**Choosing the strain along [001] under uniaxial stress for a target uniaxial stress in Sr2RhS2O2 (Imm2)**

The task is to find the strain along [001] under uniaxial stress at which the uniaxial stress of Sr2RhS2O2 (Imm2) reaches -2.106 GPa, within 0.200 GPa. We answer this with PBE calculations in Quantum ESPRESSO. Runs can only be done at the following settings: -1.5, -0.75, +0.75 and +1.5 %.

Our starting point is -0.75 %, with a result of -1.018 GPa. The result so far is too high. Since more stretching needs more tensile stress, the next run uses -1.5 %, which gives -2.060 GPa. The result lies within the tolerance, which completes the search.